To find the biaxial strain in the (0001) plane that gives AlInP2 (R3m) a strain normal to the plane of -0.5 % (within 0.1 %), I ran a series of PBE calculations in the unnamed code. Only the following settings can be run: -2, -1, +1 and +2 %.

At +2 % the result is -1.0 %. The value so far is too low. Since a crystal that is stretched in a plane usually gets thinner across it, the next setting to try is -1 %, which gives 0.5 %. A straight line through the last two runs reaches the target at about +1.0 %. The nearest available setting is +1 %, which gives -0.5 %. That falls within the tolerance around the target, which ends the search.